Searching among sheets that contain selenium for a given electron affinity

Using r2SCAN in VASP 6.6.1, we calculate the electron affinity of one candidate after another from 11 sheets that contain selenium until one comes within 0.1 eV of 4.6 eV. The geometries were not relaxed with the method used here but beforehand with rev-vdW-DF2. Earlier calculations give the band gap for every candidate, as set out in the following table.

| candidate | form | band gap (eV) |
|---|---|---|
| PtSnP2Se6 | 2 layers | 1.0 |
| Sc2Ge2Se5 | 2 layers | 1.1 |
| Ge2SeS | single layer | 1.6 |
| SnSe | 4 layers | 1.0 |
| CrAgP2Se6 | single layer | 1.1 |
| Sn2SeS | single layer | 1.5 |
| WSe2 | single layer | 1.7 |
| PbSe | 3 layers | 1.3 |
| PbSeO3 | 2 layers | 3.7 |
| ZrSeS | 2 layers | 0.9 |
| GeSe | 3 layers | 1.1 |

Among sheets that contain selenium, a larger band gap has mostly gone together with a smaller electron affinity in earlier results, and this is used to choose among the candidates. Starting with Sn2SeS, we obtain an electron affinity of 3.2 eV. Since the value falls short of the target, the next candidate should have a smaller band gap. This is ZrSeS, at 0.9 eV, which yields 5.3 eV. As the result lies above the target, the next choice is PbSe, with a larger band gap of 1.3 eV. It gives 3.3 eV. That is too low, so the next candidate is a crystal with a smaller band gap: PtSnP2Se6, whose band gap is 1.0 eV. It gives 4.6 eV. Since this agrees with 4.6 eV, the crystal sought has been found, after four runs.